### Minimum direct gap of KLi2PS4 (I-42m) as a function of thickness of a film with (100) faces

For KLi2PS4 (I-42m), we look for the thickness of a film with (100) faces that gives a minimum direct gap of 4.40 eV within 0.03 eV. The minimum direct gap is calculated with GLLB-SC, using GPAW 26.7.0. Before these calculations, the structures had been relaxed with PBE, which is a different method. For this question, the set of allowed settings is fixed: 6.5, 9.8, 13 and 16.3 Å.

The first setting tried is 13 Å, which gives 4.49 eV. The result is too high, and one point does not give a direction. A second run at 9.8 Å gives 4.66 eV.

The result moved away from the target. So we go to the other side, to 16.3 Å, and get 4.40 eV. This is within the tolerance, so the search ends.